Looking for the pressure that gives SrAl2PbO6 (P4/mmm) a change in volume per atom of −7.92 % (within 0.30 %). Using PBEsol in VASP. Settings are limited to 4, 8, 12 and 16 GPa. Other values cannot be run.

Started at 8 GPa. Result: −4.41 %.

Over the target. A second setting is needed, 12 GPa. Result is −6.30 %.

A line through the last two points hits the target near 15.4 GPa. Closest option is 16 GPa. Got −8.07 %.

This is within the tolerance of the target. The search ends.